I went looking among 11 crystals of four elements for one with an effective hole mass of 0.671 mₑ (tolerance 0.060 mₑ), running SIESTA 5.4.2 with vdW-DF on one candidate after another. The table below lists the band gap of each candidate, which I took from earlier calculations.

| candidate | structure | band gap (eV) |
|---|---|---|
| YScIn2N4 | Fmmm | 1.0 |
| Li2TaNbO6 | R-3 | 2.6 |
| Hf2SnPbO6 | Amm2 | 2.5 |
| Sc3AlInN5 | Cm | 1.3 |
| MgCdSeS | P3m1 | 1.2 |
| Na2LiAg2F5 | Imm2 | 1.1 |
| Sc3AlGaN5 | Cm | 1.0 |
| Li4GeS3O | Cmc2_1 | 1.6 |
| Ti2GePbO6 | I4mm | 2.0 |
| YSc3AlN5 | Cm | 0.5 |
| Mg6ZnCdO8 | C2/m | 2.6 |

I chose with one rule in mind: for crystals of four elements, earlier results show the band gap and the effective hole mass mostly rise together, so a larger band gap points to a larger effective hole mass.

1. First up was YSc3AlN5, at 0.430 mₑ.
2. As the last result was too low, the search moved to a larger band gap and took YScIn2N4 (1.0 eV), giving 0.518 mₑ.
3. Following a straight line through the last two results, the target lies at a band gap of about 1.9 eV. The nearest crystal left is Ti2GePbO6 (2.0 eV), and its result was 0.879 mₑ.
4. A straight line through the last two results puts the target at a band gap of about 1.4 eV. Of the crystals left, Sc3AlInN5 comes nearest (1.3 eV), and it gave 0.689 mₑ.

So this is the crystal I was looking for, and I stopped after four runs.